The question is at which biaxial strain in the (0001) plane the volume per atom of CaSi2 (R-3m) reaches 21.237 Å³, within 0.080 Å³. Calculations with PBEsol in the unnamed plane-wave code are used to answer it. No settings other than -2.4, -1.2, 0, +1.2 and +2.4 % can be run.

At 0 %, the first calculation gives 21.875 Å³. Because stretching a crystal usually gives it more volume, the search can respond to a value that is too high in a definite way. It continues with -2.4 %. That run gives 21.039 Å³. Since the target falls between the values at -2.4 % and 0 %, the next setting is -1.2 %. The result is 21.457 Å³. A linear interpolation between the results for -2.4 % and -1.2 % reaches the target of 21.237 Å³ at about -1.8 %. That point lies between two available settings. Neither of them meets the tolerance. The closest result is 21.039 Å³, for -2.4 %.